## Selecting from crystals of space group Amm2 by target maximum zone-centre phonon frequency without LO shift

One candidate at a time, the maximum zone-centre phonon frequency without LO shift of 12 crystals of space group Amm2 is calculated with SevenNet-0 in SevenNet until one comes to 580 cm⁻¹ within 20 cm⁻¹. The table gives the known mean atomic mass for every candidate.

| candidate | mean atomic mass (u) |
|---|---|
| ZrHf3Se8 | 105 |
| MgHfTiO5 | 41 |
| La2SiGe | 95 |
| Sn15C | 112 |
| Al2GaBAs3N | 47 |
| ScBSb2 | 75 |
| Li8GePbO8 | 26 |
| KLaZr2O6 | 46 |
| ZrTiPb2O6 | 65 |
| Ba2ScTaO6 | 60 |
| TaPb2BiO6 | 90 |
| Ag2Au2SeO | 117 |

In crystals of space group Amm2, as earlier results show, a lower maximum zone-centre phonon frequency without LO shift mostly accompanies a higher mean atomic mass. The search uses this as a guide. The search starts with Li8GePbO8, which gives 660 cm⁻¹. Above target. Next is KLaZr2O6, whose mean atomic mass is higher, at 46 u. It returns 732 cm⁻¹. Against the rule of thumb, KLaZr2O6 lands further from the target. The mean atomic mass alone does not decide the outcome, and the search goes on. As the value is above the target, ZrTiPb2O6 is chosen next for its higher mean atomic mass of 65 u. It yields 679 cm⁻¹. As the value is above the target, ScBSb2 is chosen next for its higher mean atomic mass of 75 u. It yields 592 cm⁻¹. This crystal is the one sought, and the search ends.